Using PBE+D3(BJ) in VASP, we seek the strain along [11-20] under uniaxial stress for which the volume per atom of TiS2 (CdI2 type) comes to 17.923 Å³, allowing a tolerance of 0.010 Å³. Runs were possible at 0, +0.75, +1.5 and +2.25 % and at no other settings, which limits the question to these points.

We begin at +2.25 %, which yields 18.186 Å³. The value so far was too high. Because stretching a crystal usually gives it more volume, the next run used +1.5 %, which gave 18.098 Å³. A straight line through the last two runs reaches the target at about +0.01 %. The nearest available setting is 0 %, which gives 17.926 Å³. The value is therefore acceptable, and the search concludes after three runs in total.

The table below lists every run described above, in the order in which it was made.

| strain (%) | volume per atom (Å³) |
|---|---|
| 2.25 | 18.186 |
| 1.5 | 18.098 |
| 0 | 17.926 |